Finding a crystal with a chosen mean nearest-neighbour distance among crystals of four elements

Which of these 15 crystals of four elements has a mean nearest-neighbour distance of 2.12 Å, to within 0.03 Å? To find out, we calculate the mean nearest-neighbour distance for one candidate at a time, using PBEsol in the unnamed plane-wave code. The following table gives the mean atomic mass of each candidate. These values are known before the search begins.

| candidate | structure | mean atomic mass (u) |
|---|---|---|
| Ba2YNbO6 | P4/mmm | 55.2 |
| LiAl2AgSe4 | I-4 | 60.6 |
| HfAlCoRh | P4mm | 91.8 |
| CdCu2SnTe4 | I-42m | 108.6 |
| CaTi2PbO6 | P4mm | 43.9 |
| Ba2CuTeO6 | I4/mmm | 56.2 |
| AlGaInP3 | Imm2 | 50.7 |
| KAgGeO3 | C2/c | 44.6 |
| YCo2Au2As2 | Pm | 107.2 |
| AlGa2In3Sb6 | Cm | 103.5 |
| MgZnIn3Cd3 | P1 | 96.4 |
| KMg2GaS4 | I-42m | 35.7 |
| AlGaPN | I-4m2 | 35.4 |
| B3PC6N2 | P1 | 13.6 |
| Sr2AgSbO6 | I4/m | 50.1 |

Among crystals of four elements, a higher mean atomic mass mostly goes together with a larger mean nearest-neighbour distance, as earlier results show. This gives us a useful hint for choosing the next candidate.

We begin the search with AlGa2In3Sb6. The result is 2.70 Å. To bring the value down, a crystal with a lower mean atomic mass is needed. Ba2YNbO6, with a mean atomic mass of 55.2 u, gives 2.21 Å. A straight line through the last two results puts the target at a mean atomic mass of about 46.3 u. Of the candidates left, KAgGeO3 comes nearest, with 44.6 u, and it gives 1.98 Å. If we draw a straight line through the last two results, it reaches the target at a mean atomic mass of roughly 51.1 u. The closest remaining candidate is AlGaInP3 (50.7 u), which gives 2.40 Å. The result is above the target. Moving to a lower mean atomic mass leads to Sr2AgSbO6, whose mean atomic mass is 50.1 u. The calculation gives 2.11 Å. Because this result is within the tolerance, this crystal is the one we were looking for.